Which of 13 crystals of four elements has a bulk modulus of 64.4 GPa, within 3.0 GPa? We calculate the bulk modulus one candidate at a time with PBE+D3(BJ) in SIESTA.

Earlier calculations supply the mean nearest-neighbour distance for all candidates. We list them in the table below.

\begin{tabular}{lrr}
\hline
candidate & structure & mean nearest-neighbour distance (Å) \\
\hline
K4AgAuP2 & C2/m & 2.8614 \\
Ga4SbAsP2 & P-42m & 2.4482 \\
KAgSiF6 & F-43m & 1.9443 \\
BaLiTeF & P4/nmm & 2.7193 \\
ZnAl2SnO6 & P-3m1 & 1.9127 \\
ZnIn4HgS8 & F-43m & 2.5069 \\
KAgGeF6 & F-43m & 2.0491 \\
MgZnCd2Te4 & I-4 & 2.7230 \\
MgZn3Cd2O6 & C2 & 2.0238 \\
CsSnI2Cl & Pmmm & 3.1926 \\
MgHg3Te2S2 & P3m1 & 2.6286 \\
ZnCdHgSe3 & P3m1 & 2.5810 \\
InBAsP & R3m & 2.1560 \\
\hline
\end{tabular}

To choose candidates, we use a trend from earlier results: among crystals of four elements, a larger mean nearest-neighbour distance mostly comes with a lower bulk modulus. The first candidate is K4AgAuP2, and its bulk modulus comes out as 31.2 GPa. Too low, so we turn to a smaller mean nearest-neighbour distance and pick Ga4SbAsP2 (2.4482 Å). The result is 66.4 GPa. That matches the target 64.4 GPa within the tolerance, and the search stops at this crystal after two runs.